To find where the minimum direct gap of LiC (Immm) comes to 3.509 eV, within 0.006 eV, we vary the biaxial strain in the (100) plane and calculate each setting with PBEsol in CP2K 2026.2. Only the settings -2.25, -1.5, -0.75 and 0 % are available for calculation.

A first calculation at 0 % yields 3.396 eV. No setting lies past the first one, and that first run gives a value that is too low. The search therefore turns to the remaining side and tries -1.5 %, which produces 3.470 eV.

A linear estimate from the last two results points to about -2.29 %. We run the closest setting, -2.25 %, and get 3.510 eV. That meets the target of 3.509 eV within the tolerance, so no further runs are needed.